At which pressure does the mean nearest-neighbour distance of Mo (bcc) reach 2.695 Å, within 0.002 Å? I answer this with PBEsol calculations in VASP. Only the following settings can be used for a run: 0, 3, 6, 9 and 12 GPa.

My first run is at 0 GPa and gives 2.712 Å. The value so far is too high. Since pressure usually brings the atoms closer together, I moved to 3 GPa, which gave 2.703 Å. The straight line through the last two results crosses the target at about 5.7 GPa. At the nearest setting, 6 GPa, I get 2.694 Å. That is within the tolerance, so the search stops here.